Searching crystals of space group P4/mmm for a chosen maximum zone-centre phonon frequency without LO shift

Which of these 11 crystals of space group P4/mmm reaches a maximum zone-centre phonon frequency without LO shift of 111 cm⁻¹? A miss of up to 20 cm⁻¹ is allowed. We compute the maximum zone-centre phonon frequency without LO shift of one candidate after another, using r2SCAN in the unnamed plane-wave code.

Earlier calculations give the mean nearest-neighbour distance of each candidate. They are listed below.

| candidate | mean nearest-neighbour distance (Å) |
|---|---|
| SrCaSn2O6 | 2.18 |
| PtWMo2 | 2.78 |
| Sr2ScNbO6 | 2.13 |
| CuPd2Sn | 2.72 |
| Sc3InN4 | 2.24 |
| CdSnSe2 | 2.92 |
| Cs2TaNbO6 | 2.23 |
| Ba3Hf2PbO9 | 2.27 |
| TiAlC2 | 2.15 |
| CoNiSn2 | 2.70 |
| Rb2TaNbO6 | 2.18 |

Among crystals of space group P4/mmm, a larger mean nearest-neighbour distance mostly goes with a lower maximum zone-centre phonon frequency without LO shift. We use this to choose the next candidate.

First up is TiAlC2, with a result of 605 cm⁻¹.

That is too high. So we pick a crystal with a larger mean nearest-neighbour distance: CoNiSn2, whose mean nearest-neighbour distance is 2.70 Å. It gives 187 cm⁻¹.

The last two results, joined by a straight line, point to a mean nearest-neighbour distance of roughly 2.80 Å. Next: PtWMo2 (2.78 Å), result 233 cm⁻¹.

Against the rule of thumb, PtWMo2 takes us further from the target. The mean nearest-neighbour distance is clearly not the only factor. We keep going. A larger mean nearest-neighbour distance should bring the value down. So we try CdSnSe2, at 2.92 Å. The result is 122 cm⁻¹.

That matches 111 cm⁻¹. The search ends after four runs.